The task is to find, among 12 crystals that contain magnesium, the one with a formation energy of -0.5103 eV/atom within 0.0800 eV/atom. Calculations with SevenNet-l3i5 in SevenNet treat the candidates one by one. The table below lists the volume per atom for each candidate, taken from earlier calculations.

```
candidate            volume per atom (Å³)
MgH2SO5 (C2/c)                      10.28
Mg3Ag2P2Te (P4/mmm)                 19.99
Sr2MgTeO6 (Fm-3m)                   12.87
MgZnO2 (Cm)                         12.33
MgZnAgGe (F-43m)                    18.36
MgCdTe2 (R3m)                       35.50
MgZn2CdSn2O8 (C2/m)                 12.58
MgZnCd2O4 (P3m1)                    14.64
MgSnBi2 (R3m)                       39.79
MgZn2SnO4 (P3m1)                    13.94
Mg5Ge (R32)                         21.60
MgCd3Se3S (R3m)                     28.26
```

Among crystals that contain magnesium, a larger volume per atom mostly goes with a higher formation energy, according to earlier results. The search uses this to choose candidates.

1. A calculation for MgZn2SnO4, the first candidate, gives a formation energy of -1.5729 eV/atom.
2. The value is too low, so MgCd3Se3S, with a larger volume per atom of 28.26 Å³, comes next and gives -0.7812 eV/atom.
3. A linear estimate from the last two results places the target near a volume per atom of 33.16 Å³. The closest candidate left is MgCdTe2, at 35.50 Å³, which yields -0.6752 eV/atom.
4. Since the value lies below the target, the search picks MgSnBi2, whose volume per atom of 39.79 Å³ is larger. It gives 0.0191 eV/atom.

The search ends without a match. The results so far and the rule that guides the search place the wanted crystal at a volume per atom between 35.50 Å³ and 39.79 Å³, but no untried candidate falls in that range. The closest result belongs to MgCdTe2, at -0.6752 eV/atom.